Here I looked for the thickness of a film with (110) faces that gives VRuSi (half-Heusler) a work function of 4.27 eV, allowing a deviation of 0.01 eV. All runs used PBEsol in Quantum ESPRESSO. Keep in mind that we can only run the calculations at 4, 6, 8 and 10 Å, so the answer has to be one of those settings.

At 4 Å, the starting point, the result is 4.37 eV. Starting at an extreme setting has a useful consequence here: the value was too high, so every remaining candidate lies on the same side. The next run used 8 Å and returned 4.27 eV. That is within the tolerance, so the search stops here.